# Finding the thickness of a film with (110) faces that gives HgS (zinc blende) the right electron affinity

At what thickness of a film with (110) faces does HgS (zinc blende) arrive at an electron affinity of 4.8 eV, give or take 0.1 eV? The search below answers this with r2SCAN+rVV10 calculations in VASP 6.6.1. Before these calculations, the crystal structures had been relaxed with a different method, r2SCAN. Because runs can only be performed at 4.2, 8.3, 12.5 and 16.7 Å, the question comes down to choosing among these settings.

The search begins at 4.2 Å, where the result is 4.3 eV.

The search began at the edge of the range, where the result turned out too low. That narrowed the options to settings on one side only, and the following run, with 12.5 Å, gives 5.1 eV.

As the target sits between the results at 4.2 Å and 12.5 Å, the setting 8.3 Å in between is tried next. The result is 4.8 eV.

That falls inside the tolerance, which brings the search to a close.